The aim is to find the biaxial strain in the (001) plane at which TaCuS3 (Pnma) has a mean nearest-neighbour distance of 2.283 Å, to within 0.001 Å. Calculations use PET-OMat-S+D3(BJ) in UPET 0.3.1. Only the settings -1.2, 0, +1.2 and +2.4 % can be used.

We start at 0 %. The result is 2.273 Å.

The value so far is too low. Since stretching a crystal usually moves its atoms apart, the next setting is +2.4 %. It gives 2.283 Å.

The target is met within the tolerance, and the search is complete.